Among 13 crystals that contain boron, I searched for a density of 5.577 g/cm³ within 0.100 g/cm³, running PBE in the unnamed code for one candidate at a time. Candidates with their known mean atomic mass:

```
candidate           mean atomic mass (u)
Mg2B (cubic Laves)                  19.8
ZrTi2B3 (P-6m2)                     36.6
BN (NiAs type)                      12.4
HfBBr4 (P4/mmm)                     84.8
Al2BN3 (I4/mmm)                     17.8
AlBSb2 (P-4m2)                      70.3
BP3 (Aem2)                          25.9
BAs5 (F-43m)                        64.2
BAs2 (I4/mmm)                       53.6
BP2 (P4_222)                        24.3
PdB3 (Fd-3m)                        34.7
ZrB2 (Pmmm)                         37.6
ScB4 (P4/mmm)                       17.6
```

Previous results for crystals that contain boron say that a higher mean atomic mass mostly means a higher density, at least within this group. The search relies on that.

The first run, for ZrB2, gives 4.191 g/cm³. Too low. Moving to a higher mean atomic mass, I ran BAs5 (mean atomic mass 64.2 u) and got 2.829 g/cm³. For BAs5 the value moved away from the target. The tendency with mean atomic mass does not hold here. Since the value is too low, a higher mean atomic mass is needed. HfBBr4, with 84.8 u, gives 5.582 g/cm³. That is close enough to 5.577 g/cm³ to be within the tolerance, so this crystal is the one sought.